Which of the 9 crystals that contain aluminium has a band gap of 3.66 eV, within 0.20 eV, is found by calculating candidates in turn with r2SCAN in VASP 6.6.1. The crystal structures had been relaxed with PBEsol beforehand. The following table lists the mean atomic mass of the candidates, which is known beforehand.

| candidate | structure | mean atomic mass (u) |
|---|---|---|
| LaSc2AlO6 | P-3m1 | 35 |
| AlAsO4 | I-4 | 28 |
| SrTiAl2O6 | R32 | 29 |
| Sr2TaAlO6 | Fm-3m | 48 |
| Al2B3N5 | Imm2 | 16 |
| AlGa4Sb3As2 | R3m | 82 |
| BaLaAl4 | P6/mmm | 64 |
| Al2Cu | P-3m1 | 39 |
| YAlSe3 | R-3c | 71 |

For crystals that contain aluminium, earlier results indicate that the band gap is mostly smaller where the mean atomic mass is higher. The choice of candidates follows this trend.

We start with AlGa4Sb3As2. The result is 0.00 eV. The last result is too low, so the next candidate has a lower mean atomic mass: Al2Cu, with 39 u. It gives 0.00 eV. Too low. Next is a crystal with a lower mean atomic mass, namely Al2B3N5 (16 u), which gives 3.63 eV. The result is within the tolerance, so this is the crystal that was looked for.